We want to know at what strain along [0001] under uniaxial stress the maximum zone-centre phonon frequency without LO shift of AlGaIn2O6 (P-6m2) comes to 692 cm⁻¹, give or take 2 cm⁻¹. To find out, we run PBEsol in VASP 6.6.1. You can pick from 0, +0.75, +1.5 and +2.25 %, and no other settings are possible for the runs.

We start at 0 % and get 717 cm⁻¹.

The first run, at the outermost setting, gave a value that is too high. With that, the search can only move in one direction. Next comes +1.5 %, with a result of 692 cm⁻¹. This is within the tolerance of the target, so the search stops here.